Task: among 8 crystals of space group R-3m that contain tungsten, find one with a maximum zone-centre phonon frequency without LO shift of 260 cm⁻¹ (tolerance 30 cm⁻¹). Method: SevenNet-l3i5, in SevenNet, one candidate per run. The table gives the known mean atomic mass of each candidate.

```
candidate	mean atomic mass (u)
TiW2B6	53.4
Ba3W2O8	69.8
ZrW3C4	86.3
Nb2W3	147.5
NiW	121.3
Ti4AlW2Sn	88.1
Re2W3	184.8
CoNiW2Si2	90.2
```

Among crystals of space group R-3m that contain tungsten, a higher mean atomic mass has mostly gone with a lower maximum zone-centre phonon frequency without LO shift in earlier results. The choice of candidate follows this trend. The first candidate is Ti4AlW2Sn. Its maximum zone-centre phonon frequency without LO shift: 333 cm⁻¹. Above the target, so the choice moves to a higher mean atomic mass. CoNiW2Si2 (90.2 u) gives 379 cm⁻¹. The result for CoNiW2Si2 moved away from the target, against the rule of thumb. So mean atomic mass is not all that counts. The search continues. Since the last result is too high, the next candidate has a higher mean atomic mass: NiW, at 121.3 u, giving 252 cm⁻¹. The result matches the target 260 cm⁻¹, so this is the crystal looked for. The search stops after three runs.